At which share of Pb replaced by Sn does the mean nearest-neighbour distance of PbSe (rock salt) come to 3.045 Å, within 0.004 Å? Calculations with PBEsol in VASP give the answer. Calculations are available only at the following settings: 0, 25, 50, 75 and 100 %.

A first calculation at 75 % yields 2.992 Å.

The result is below the target. A single run does not tell us the direction, so a second one follows at 100 %, giving 2.970 Å.

A linear estimate from the last two runs puts the target near 15 %. We use the closest available setting, 25 %, and get 3.034 Å.

The step helped but did not reach the target, so we continue in the same direction to 0 %. The result is 3.053 Å.

The target of 3.045 Å lies between the results for 0 % and 25 %, two neighbouring settings, and neither comes close enough. The best available is 0 % at 3.053 Å. Interpolating linearly between them puts the target at roughly 11 %.

The following table gathers the runs discussed above and keeps the order in which they were made.

\begin{tabular}{lr}
\hline
share replaced (\%) & mean nearest-neighbour distance (Å) \\
\hline
75 & 2.992 \\
100 & 2.970 \\
25 & 3.034 \\
0 & 3.053 \\
\hline
\end{tabular}